We searched 15 crystals of space group Amm2 for one with an effective electron mass of 0.299 mₑ, within 0.030 mₑ, computing the effective electron mass of each candidate in turn with SCAN in VASP 6.6.1. The crystal structures had been relaxed beforehand with r2SCAN.

The band gap of every candidate is available from earlier calculations and is collected here.

```
candidate   band gap (eV)
YSc2In2N5            1.00
ZrSiGe2O6            2.95
KYHf2O6              4.50
ZrHfSi2O8            3.50
Zr3HfO8              4.66
AlInB2P4             0.72
KLaHf2O6             4.03
Ca8Bi3AsO2           1.19
Ba3HfTi2O9           2.99
SrTi2PbO6            2.73
Hf3SnO8              3.57
SnAs2H5CI3           0.89
SnP2H5CI3            1.24
Zr3GeO8              3.25
Zr3SiO8              3.98
```

Earlier results for crystals of space group Amm2 show that those with a larger band gap mostly have a larger effective electron mass, which guides the choice among these candidates.

A first calculation for KYHf2O6 yields an effective electron mass of 1.020 mₑ. The value is above the target, and the next candidate therefore has a smaller band gap. For Ca8Bi3AsO2, with 1.19 eV, the result is 0.240 mₑ. A straight line through the last two results puts the target at a band gap of about 1.44 eV. Of the remaining candidates, SnP2H5CI3 (1.24 eV) comes nearest, and it gives 0.319 mₑ. With this the target of 0.299 mₑ is met within the tolerance, and this crystal is the answer.